### Finding the biaxial strain in the (100) plane that gives Pb4TeSeS2 (Pm) the volume per atom we want

The question here is at which biaxial strain in the (100) plane the volume per atom of Pb4TeSeS2 (Pm) reaches 29.66 Å³, within 0.03 Å³. We'll answer it with r2SCAN+rVV10 calculations in VASP. The runs are limited to 0, +0.75, +1.5 and +2.25 %, with nothing in between.

At 0 %, the result is 29.23 Å³. So far the result is too low. The physics helps here: stretching a crystal usually gives it more volume. Following that, we pick +1.5 %, which comes out at 29.66 Å³. That lands inside the tolerance around the target of 29.66 Å³, so we stop.